Which of 10 crystals that contain aluminium has an effective hole mass of 0.7 mₑ, within 0.1 mₑ? The effective hole mass is calculated with PBEsol in VASP, one candidate at a time.

For each candidate, the minimum direct gap from earlier calculations is as follows:

| candidate | structure | minimum direct gap (eV) |
|---|---|---|
| Sc3AlIn2N6 | C2/m | 1.314 |
| NaAlS2 | I4_1/amd | 2.460 |
| Al4BiSb3 | Pmm2 | 0.922 |
| AlGa4As4P | Cm | 0.955 |
| Al2GaSb2P | Cm | 0.827 |
| YAlN2 | C2 | 2.137 |
| Al7GaSb4As4 | Cm | 0.427 |
| ScAlGa2O6 | R-3 | 3.796 |
| GaAlSb2 | Pmc2_1 | 0.442 |
| Al2Ga5BiO12 | R3 | 2.585 |

Within crystals that contain aluminium, earlier results indicate that the effective hole mass is mostly larger where the minimum direct gap is larger. This guides which candidate comes next.

The first candidate is AlGa4As4P, with an effective hole mass of 0.1 mₑ.

This is too low, so the next candidate has a larger minimum direct gap: Sc3AlIn2N6, at 1.314 eV. It gives 0.7 mₑ.

That matches the target of 0.7 mₑ, so this is the crystal sought. The search ends after two runs.